A crystal with a chosen shear modulus from among crystals of space group P3m1

Which of 12 crystals of space group P3m1 has a shear modulus of 18.66 GPa, within 1.00 GPa? We calculate the shear modulus one candidate at a time with PET-MAD-S 1.6+D3(BJ) in UPET.

Earlier calculations give the volume per atom of each candidate, listed below.

| candidate | volume per atom (Å³) |
|---|---|
| Cd2TeS | 29.5 |
| Al2InP2N | 18.4 |
| AlTlAsP | 24.8 |
| Hg2TeS | 30.1 |
| CdHgSeS | 27.0 |
| Zn2TeS | 23.5 |
| GaAlAs2 | 22.5 |
| ZnCd3Br2Cl6 | 24.7 |
| BeCdSeS | 20.6 |
| GaAlN2 | 10.8 |
| Zn2PBr | 23.1 |
| Ga8Te2Se5S | 25.4 |

We are guided by a trend from earlier results for crystals of space group P3m1: a larger volume per atom mostly comes with a lower shear modulus.

1. Cd2TeS comes first, and its shear modulus is 14.37 GPa.
2. The value is too low, and CdHgSeS, having a smaller volume per atom of 27.0 Å³, is therefore examined. It gives 14.55 GPa.
3. The result is below the target. Next is AlTlAsP, with a smaller volume per atom of 24.8 Å³, giving 28.65 GPa.
4. A straight line through the last two results puts the target at a volume per atom of about 26.4 Å³. The closest remaining candidate is Ga8Te2Se5S (25.4 Å³), which gives 19.35 GPa.

This crystal fits the search, and no further candidates need to be checked.